To identify which of 12 crystals of three elements had an effective hole mass of 1.2 mₑ within 0.1 mₑ, the candidates were calculated individually with LDA in CP2K. Previously calculated values of the minimum direct gap for the candidates were as follows.

| candidate | structure | minimum direct gap (eV) |
|---|---|---|
| AlGa3O6 | R3 | 3.592 |
| Tl3SbSe3 | R3m | 0.692 |
| In3Br2Cl | P-6m2 | 0.888 |
| Zn7SeS6 | Imm2 | 1.755 |
| NaScO2 | R-3m | 4.773 |
| Cd3SeS2 | Cm | 0.679 |
| Y2Ga5N7 | R-3m | 1.042 |
| HgPbS2 | P3m1 | 0.843 |
| YScN2 | P-4m2 | 1.906 |
| Si3SnO8 | Cmmm | 3.651 |
| CaMg2Bi2 | P-3m1 | 0.688 |
| Ga4AsP3 | R3m | 1.180 |

Earlier results for crystals of three elements showed that those with a larger minimum direct gap mostly had a larger effective hole mass, and this guided the choice of candidates.

For HgPbS2, the first candidate, the calculated effective hole mass was 0.6 mₑ. As the value fell short of the target, the next candidate was YScN2, whose minimum direct gap was larger at 1.906 eV. The result was 1.2 mₑ. This result identified the crystal that had been sought, after two runs.